Question: which of 8 films that contain indium has an electron affinity of 4.301 eV, within 0.050 eV? The electron affinity is calculated with r2SCAN+rVV10 in the unnamed code, one candidate at a time. Structures come from an earlier relaxation with r2SCAN.

The table lists the band gap of each candidate, as known from earlier calculations.

| candidate | crystal structure | film | band gap (eV) |
|---|---|---|---|
| CrIn2TeO8(010) | Cmmm | 3.4 Å | 0.3 |
| Al2In3As5(11-20) | R3m | 8.4 Å | 1.5 |
| GaIn3P4(010) | Cm | 8.2 Å | 1.6 |
| AlGa2InSb4(11-20) | R3m | 8.8 Å | 1.0 |
| Ga2In3As5(11-20) | R3m | 8.4 Å | 1.3 |
| Al2GaIn2As5(11-20) | R3m | 6.2 Å | 0.7 |
| AlInP2(11-20) | R3m | 9.9 Å | 1.4 |
| GaInAg2Se4(100) | I-4 | 15.0 Å | 0.7 |

Among films that contain indium, those whose band gap is larger have mostly shown a smaller electron affinity in earlier results. The search uses this as a guide. First up is Al2In3As5(11-20), at 3.892 eV. The result is too low. Next comes AlInP2(11-20), whose band gap is smaller (1.4 eV). It gives 4.302 eV. This crystal fits the target, so the search stops here.